For GaIn3As2P2 (Cm), the biaxial strain in the (010) plane is adjusted until the in-plane stress comes to 1.9 GPa, within 0.2 GPa. The in-plane stress is calculated with MACE-MPA-0 in MACE 0.3.16. Runs are available only at -1.6, -0.8, +0.8 and +1.6 %.

At -1.6 %, the first run gives -1.9 GPa.
So far the result is too low. Because more stretching needs more tensile stress, the search moved to -0.8 %. That run gave -0.9 GPa.
From a straight line through the last two runs, the target lies at about +1.44 %. At +1.6 %, the nearest setting, the result is 1.8 GPa.
This value lies close enough to the target of 1.9 GPa. The search is complete.